The target is a maximum gap near the Fermi level of 1.023 eV, with a tolerance of 0.100 eV, and the candidates are 14 chlorine-doped crystals. Their maximum gap near the Fermi level is calculated individually with r2SCAN in the unnamed plane-wave code.

Values of the distance to the site's neighbours are available for every candidate from prior calculations. They are given in the table.

| candidate | crystal structure | defect | mean distance to neighbours (Å) |
|---|---|---|---|
| GeSnSeS3 | C2/m | Cl-doped, cell of 24 atoms | 2.79 |
| BiSbTeSe2 | – | Cl-doped, sheet, cell of 35 atoms | 3.32 |
| TiO2 | Pbcn | Cl-doped, cell of 24 atoms | 2.36 |
| MgZnSe2 | P3m1 | Cl-doped, cell of 36 atoms | 2.70 |
| Al2Ga2GeO8 | C2/m | Cl-doped, cell of 26 atoms | 2.50 |
| ZnHgSeS | Pmm2 | Cl-doped, cell of 32 atoms | 2.78 |
| CaF2 | fluorite | Cl-doped, cell of 48 atoms | 2.60 |
| KBe2BO3F2 | R32 | Cl-doped, cell of 36 atoms | 2.09 |
| CsAg3S2 | C2/m | Cl-doped, cell of 36 atoms | 2.97 |
| PbSbS2Br | C2/m | Cl-doped, cell of 30 atoms | 3.01 |
| KNbO3 | Amm2 | Cl-doped, cell of 40 atoms | 2.51 |
| Li2GeO3 | Cmc2_1 | Cl-doped, cell of 36 atoms | 2.31 |
| HfSe2 | – | Cl-doped, sheet, cell of 48 atoms | 2.72 |
| ZnHgS2 | P3m1 | Cl-doped, cell of 36 atoms | 2.79 |

The selection relies on a trend found earlier for chlorine-doped crystals: a larger distance to the site's neighbours mostly accompanies a smaller maximum gap near the Fermi level. The search begins with Cl-doped KNbO3. Its maximum gap near the Fermi level is 2.021 eV. The result exceeds the target. The next candidate is therefore Cl-doped MgZnSe2, whose distance to the site's neighbours is larger at 2.70 Å. Its result is 2.144 eV. The result for Cl-doped MgZnSe2 moved away from the target, contrary to the rule of thumb, so the distance to the site's neighbours alone does not determine the outcome. The search continues. Being above the target, the result points to a crystal with a larger distance to the site's neighbours. For Cl-doped CsAg3S2, with 2.97 Å, the calculation gives 0.412 eV. The result falls short of the target. The next candidate is therefore Cl-doped GeSnSeS3, whose distance to the site's neighbours is smaller at 2.79 Å. Its result is 0.407 eV. Against the expected tendency, Cl-doped GeSnSeS3 lies further from the target than the previous candidate. The distance to the site's neighbours is thus not the only factor, and the search goes on. Since the value is too low, the search moves to a smaller distance to the site's neighbours and takes Cl-doped HfSe2 (2.72 Å), which yields 1.076 eV. This is the crystal that was looked for, and the search stops here.